Selecting, from crystals of space group P3m1, a crystal of given Fermi velocity

Among 10 crystals of space group P3m1, one with a Fermi velocity of 6.692 ×10⁵ m/s within 0.200 ×10⁵ m/s is sought. Candidates are calculated one after the other with PBE using Elk 10.4.9. Structural relaxation had been carried out beforehand with PBEsol, and the resulting structures were used without further change.

Values of the mean atomic mass, available beforehand for every candidate, are collected in the table below.

| candidate | mean atomic mass (u) |
|---|---|
| AlNiRh | 62.86 |
| GaCuSO | 45.33 |
| TiWN | 81.90 |
| GeSnPbC | 102.64 |
| HfTaCN | 96.36 |
| TiMoN | 52.61 |
| AlNiRu | 62.25 |
| ZnCuO2 | 40.23 |
| TaNbN | 95.95 |
| NbVN2 | 42.97 |

The choice of candidates draws on earlier results for crystals of space group P3m1, which indicate that a higher mean atomic mass mostly goes together with a higher Fermi velocity.

For AlNiRu, the first crystal considered, the Fermi velocity comes out as 2.421 ×10⁵ m/s. Since the result falls short of the target, the next candidate is chosen with a higher mean atomic mass. This is GeSnPbC, with a mean atomic mass of 102.64 u, and its calculation yields 6.598 ×10⁵ m/s. The result matches the target of 6.692 ×10⁵ m/s within the tolerance, so this crystal is identified as the one sought.